### GaInSe2 (R3m): density against biaxial strain in the (0001) plane

The goal is a density of 5.26 g/cm³ for GaInSe2 (R3m), within 0.01 g/cm³. The setting varied is the biaxial strain in the (0001) plane. Calculations use PBE+D3(BJ) in VASP. Only the settings -1, 0, +1 and +2 % are available for runs.

A first calculation is made at 0 %. It returns 5.33 g/cm³. The value so far is too high. Since stretching a crystal usually lowers its density, the next setting is taken from the side this points to. That setting is +1 %. It gives 5.26 g/cm³. The target of 5.26 g/cm³ is reached within the tolerance. The search stops after two runs.